Our aim was to tune the share of Cd replaced by Zn until the volume per atom of CdHgTeS (R3m) came within 0.2 Å³ of 27.6 Å³. All runs were done in VASP with PBEsol. The calculations could be done at 0, 33.3, 66.7 and 100 % only.

At 0 %, the result is 29.7 Å³. The value from the first run, at the extreme setting, was too high. With only one direction left to go, we moved on to 66.7 %. This run gave 27.6 Å³. We stopped here, since this result is within the tolerance. In total the search took two runs.